The longitudinal speed of sound of 9 crystals of space group R-3 is calculated one candidate at a time, with MACE-MPA-0 in MACE 0.3.16, until one comes within 0.09 km/s of 5.71 km/s.

The mean nearest-neighbour distance of each candidate, known from earlier calculations, is listed in the following table.

| candidate | mean nearest-neighbour distance (Å) |
|---|---|
| Na2TaAsO6 | 1.9851 |
| Sc2AlBiO6 | 2.0207 |
| Co2Te3 | 2.5766 |
| Bi2TeO6 | 2.0485 |
| TaPb2BiO6 | 2.1681 |
| CaLu2CrO6 | 2.0330 |
| SrCaC2O6 | 1.5318 |
| La2TiSnO6 | 2.1162 |
| ScAlBi2O6 | 2.0577 |

For crystals of space group R-3, a larger mean nearest-neighbour distance has in earlier results usually been accompanied by a lower longitudinal speed of sound. The next candidate was selected accordingly. Starting with Sc2AlBiO6, the calculated value is 6.45 km/s. This result is too high, so a crystal with a larger mean nearest-neighbour distance is taken next: La2TiSnO6, with 2.1162 Å. It gives 4.62 km/s. A linear estimate based on the two most recent results suggests a mean nearest-neighbour distance near 2.0593 Å. Calculated next is ScAlBi2O6, the nearest remaining at 2.0577 Å, giving 4.95 km/s. Since the result is too low, CaLu2CrO6 is chosen next for its smaller mean nearest-neighbour distance of 2.0330 Å. Its calculated value is 5.16 km/s. Within the set of candidates, the search produced no match. According to the results and the rule governing the search, a mean nearest-neighbour distance between 2.0207 Å and 2.0330 Å would be required. No untried candidate has a value in this interval. The result closest to it was 5.16 km/s, for CaLu2CrO6.